Question: which of these 14 crystals that contain aluminium reaches a Young's modulus of 102.53 GPa, within 10.00 GPa? We answer it with PBE in VASP 6.6.1, one candidate per run. Earlier calculations provide one more number per candidate, the formation energy. See the table.

```
candidate    structure  formation energy (eV/atom)
Sc5AlN6           C2/m                       −1.74
Li3Al2GaO6        C2/m                       −2.47
GaAlN2            R-3m                       −0.59
Al3BN4           P-43m                       −1.13
Al2BAs2P          Imm2                       −0.23
AlGa2As2P        I-4m2                       −0.41
ZrAl3       Cu3Au type                       −0.47
Al2CuIr         P4/mmm                       −0.57
Ti2AlNi2P          R3m                       −0.68
Al6As3P2N         P31m                       −0.57
La3AlC           Pm-3m                       −0.22
AlGaSbP           Pmm2                       −0.27
AlAgSeS             Cc                       −0.69
AlGaIn2As4        Pmm2                       −0.31
```

Among crystals that contain aluminium, the Young's modulus is mostly lower where the formation energy is higher. This is known from earlier results. We choose candidates with it in mind. For Sc5AlN6, the first candidate, the Young's modulus is 362.67 GPa. The result is too high. Next comes a crystal with a higher formation energy. We take AlGaSbP (−0.27 eV/atom) and get 90.96 GPa. We draw a straight line through the last two results. It points to a formation energy of about −0.33 eV/atom. The closest remaining crystal is AlGaIn2As4 (−0.31 eV/atom). Its result is 77.57 GPa. With AlGaIn2As4, we are further from the target than before. The rule of thumb is not exact, and the formation energy is not the whole story. We continue. As the result was below the target, the next candidate needed a lower formation energy. ZrAl3, with −0.47 eV/atom, gave 162.37 GPa. From the last two points, a straight line suggests a formation energy near −0.36 eV/atom. We take AlGa2As2P, which has −0.41 eV/atom. The result is 107.24 GPa. This value is close enough to 102.53 GPa. We have found our crystal.